### Ti3Nb2C2N3 (R3m): finding the biaxial strain in the (0001) plane that gives the wanted mean nearest-neighbour distance

The task: find the biaxial strain in the (0001) plane at which Ti3Nb2C2N3 (R3m) has a mean nearest-neighbour distance of 2.1733 Å, within 0.0009 Å. We use MACE-MPA-0 in MACE for each run. The calculations can be done at 0, +0.75, +1.5 and +2.25 %. No other settings are available.

We start at +2.25 %. The result is 2.1799 Å. With the value too high, we look to what we know: stretching a crystal usually moves its atoms apart. This points to +0.75 %, which gives 2.1676 Å. Draw a straight line through the last two results. It hits the target near +1.45 %. We run at +1.5 %, the closest setting we have, and get 2.1736 Å. That falls within the tolerance. We are done after three runs.